We look for a crystal among 11 crystals of space group C2 with a band gap of 4.9 eV, to within 0.2 eV. Each run covers one candidate, with PBE+D3 in GPAW. Structures come from an earlier relaxation with PBEsol. The mean atomic mass of each candidate is already known:

| candidate | mean atomic mass (u) |
|---|---|
| SiSnS4 | 46 |
| SiGeSn2O8 | 39 |
| SnSiO4 | 35 |
| Si3CO8 | 19 |
| Si3SnO8 | 28 |
| SiSnSe4 | 77 |
| Si4GeSnO12 | 28 |
| AlGaIn2As2P2 | 67 |
| AlGa3InAs5 | 73 |
| Si3GeO8 | 24 |
| Si2GeO6 | 25 |

For crystals of space group C2, earlier results link a higher mean atomic mass mostly to a smaller band gap. The next candidate is chosen accordingly.

We start with Si3CO8. Its band gap comes out as 6.0 eV.

Above target. The next candidate, SnSiO4, has a higher mean atomic mass of 35 u and gives 3.0 eV.

A linear estimate from the last two results places the target near a mean atomic mass of 25 u. The closest remaining candidate is Si2GeO6, at 25 u, which gives 4.8 eV.

This crystal is therefore the one looked for. Search complete after three runs.